Which biaxial strain in the (001) plane gives Ge2TeSe (Pmc2_1) the density we want?

Calculations with rVV10, run in the unnamed plane-wave code, are used here to find the biaxial strain in the (001) plane that brings the density of Ge2TeSe (Pmc2_1) to 5.334 g/cm³ within 0.010 g/cm³. Runs are possible at -1.2, 0, +1.2 and +2.4 %, and at no other settings.

At 0 %, the starting point, the result is 5.265 g/cm³.

The result so far is too low, and physics points the way: stretching a crystal usually lowers its density. Moving accordingly to -1.2 % gives 5.337 g/cm³.

This lands close enough to the target of 5.334 g/cm³, and the search stops there.